The question is at which share of Mg replaced by Sb the maximum gap near the Fermi level of Mg2PN3 (Cmc2_1) comes to 1.48 eV, within 0.20 eV. It was answered by calculations with DD-RSH-CAM using the unnamed code. Prior to these calculations, the structures were relaxed with HSE06. Only the values 0, 6.25, 12.5 and 25 % can be sampled in the calculations.

Initially, a value of 2.40 eV was obtained at 6.25 %.

As the value was too high and the direction of change was not yet known, a second run was made at 0 %. It gave 6.11 eV.

Reversing the direction, a run was made at 25 %, which yielded 1.46 eV.

The target of 1.48 eV was thus met within the tolerance, and no further runs were made.

Exactly 1.48 eV would be obtained at about 24.60 %, according to interpolation between the runs.